Among 10 crystals that contain indium, one with a formation energy of −0.55 eV/atom within 0.01 eV/atom is sought. Candidates are calculated one after the other with PBE+D3(BJ) using GPAW. For each candidate, the mean nearest-neighbour distance has been determined in previous calculations, as summarised in the table below.

| candidate | structure | mean nearest-neighbour distance (Å) |
|---|---|---|
| In2TeSe | R3m | 2.7472 |
| InTlS3 | R3m | 2.6117 |
| GaInTeSe | Pm | 2.5881 |
| InCuCl2F2 | P4mm | 2.2769 |
| GaIn3Se4 | Cm | 2.5859 |
| In6TeSe4S | Cm | 2.6794 |
| Ga4In4Se7S | P3m1 | 2.5481 |
| In2Sb2Te3Se3 | Cm | 2.8152 |
| AlGaIn2Sb4 | P-4m2 | 2.7102 |
| GaInSeS | Cm | 2.4591 |

As earlier results for crystals that contain indium show, those with a larger mean nearest-neighbour distance mostly have a higher formation energy as well, and this relationship informs the order in which candidates are examined.

Starting with AlGaIn2Sb4, the calculated formation energy is −0.06 eV/atom. To lower the result, a candidate with a smaller mean nearest-neighbour distance is selected, namely GaInSeS (2.4591 Å). It yields −0.58 eV/atom. Since the result falls short of the target, the next candidate is chosen with a larger mean nearest-neighbour distance. This is Ga4In4Se7S, with a mean nearest-neighbour distance of 2.5481 Å, and its calculation yields −0.53 eV/atom. The guiding rule, applied to the results gathered so far, confines the mean nearest-neighbour distance of the wanted crystal to the range from 2.4591 Å to 2.5481 Å. No candidate that remains untried lies in that range, and the search accordingly concludes after three runs. Of the crystals examined, Ga4In4Se7S came closest, with −0.53 eV/atom.